## A target surface energy among films with (11-20) faces

Let's search 13 films with (11-20) faces for one whose surface energy comes to 0.19 J/m², within 0.04 J/m², calculating one candidate at a time with HSE06 in VASP. So we start from what earlier calculations give for the mean nearest-neighbour distance of each candidate:

```json
[
  {"candidate": "MgS(11-20)", "crystal structure": "wurtzite", "film": "10.1 Å", "mean nearest-neighbour distance (Å)": 2.397},
  {"candidate": "AlBPN(11-20)", "crystal structure": "P3m1", "film": "4.7 Å", "mean nearest-neighbour distance (Å)": 1.678},
  {"candidate": "KZnP(11-20)", "crystal structure": "P6_3/mmc", "film": "8.1 Å", "mean nearest-neighbour distance (Å)": 2.567},
  {"candidate": "Ge2TeSe(11-20)", "crystal structure": "R3m", "film": "8.2 Å", "mean nearest-neighbour distance (Å)": 2.629},
  {"candidate": "AlBN2(11-20)", "crystal structure": "R3m", "film": "8.5 Å", "mean nearest-neighbour distance (Å)": 1.589},
  {"candidate": "ZnAlSbTe(11-20)", "crystal structure": "R3m", "film": "6.5 Å", "mean nearest-neighbour distance (Å)": 2.625},
  {"candidate": "AlInAs2(11-20)", "crystal structure": "P3m1", "film": "8.3 Å", "mean nearest-neighbour distance (Å)": 2.481},
  {"candidate": "SrGeTeO6(11-20)", "crystal structure": "P312", "film": "10.2 Å", "mean nearest-neighbour distance (Å)": 1.917},
  {"candidate": "Ga4CdSb4S(11-20)", "crystal structure": "R3m", "film": "6.4 Å", "mean nearest-neighbour distance (Å)": 2.561},
  {"candidate": "GaBN2(11-20)", "crystal structure": "P3m1", "film": "4.3 Å", "mean nearest-neighbour distance (Å)": 1.578},
  {"candidate": "ScBN2(11-20)", "crystal structure": "P3m1", "film": "4.6 Å", "mean nearest-neighbour distance (Å)": 1.624},
  {"candidate": "AlCdAsSe(11-20)", "crystal structure": "R3m", "film": "6.2 Å", "mean nearest-neighbour distance (Å)": 2.451},
  {"candidate": "ZnHgS2(11-20)", "crystal structure": "R3m", "film": "5.9 Å", "mean nearest-neighbour distance (Å)": 2.338}
]
```

Earlier results for films with (11-20) faces show that those with a larger mean nearest-neighbour distance mostly have a lower surface energy, so we use that to choose. The search opens with AlBN2(11-20), with a surface energy of 1.27 J/m². That is too high, so a crystal with a larger mean nearest-neighbour distance comes next: Ga4CdSb4S(11-20), with a mean nearest-neighbour distance of 2.561 Å. It gives 0.51 J/m². The value is too high. A crystal with a larger mean nearest-neighbour distance is taken next, Ge2TeSe(11-20) (2.629 Å), and gives 0.21 J/m². So the search is over, since this crystal is the one being looked for.